Progress on a search of crystals that contain yttrium by transverse speed of sound

Using PET-OMat-S in UPET 0.3.1, we calculate the transverse speed of sound of 14 crystals that contain yttrium one at a time until we find one at 4.354 km/s, within 0.080 km/s.

Below is the mean atomic mass of each candidate, which is available before any of the new calculations.

| candidate | mean atomic mass (u) |
|---|---|
| YSc2AlN4 (C2/m) | 32.7 |
| YMg (CsCl type) | 56.6 |
| SrYFe2O5 (P4/mmm) | 40.9 |
| Y2NiSi3 (P-6m2) | 53.5 |
| YHg (R-3m) | 144.7 |
| YSc2In3N6 (Cm) | 50.6 |
| Y2Re4SiGeC2 (Amm2) | 104.7 |
| Y2AlInN4 (P-4m2) | 47.0 |
| YGaN2 (P3m1) | 46.7 |
| YIn3N4 (Cmmm) | 61.2 |
| Y3Sc2GaN6 (P3m1) | 42.5 |
| YScInN3 (P3m1) | 48.5 |
| Y3Sc2InN6 (P3m1) | 46.3 |
| YSc2InN4 (I-4m2) | 43.7 |

We let earlier results guide the search. For crystals that contain yttrium, those with a higher mean atomic mass have mostly shown a lower transverse speed of sound.

We started with YSc2AlN4, which gives 5.111 km/s. The result is above the target, which points to a crystal with a higher mean atomic mass. Next is YMg (56.6 u), giving 2.528 km/s. A straight line through the last two results puts the target at a mean atomic mass of about 39.7 u. Of the remaining candidates, SrYFe2O5 (40.9 u) comes nearest, and it gives 3.257 km/s. After three runs, we stop here without a suitable crystal. To meet the target of 4.354 km/s, the mean atomic mass should lie between 32.7 u and 40.9 u, as both our results and the search rule indicate. No remaining candidate has mean atomic mass in that interval. The closest we came was YSc2AlN4, with 5.111 km/s.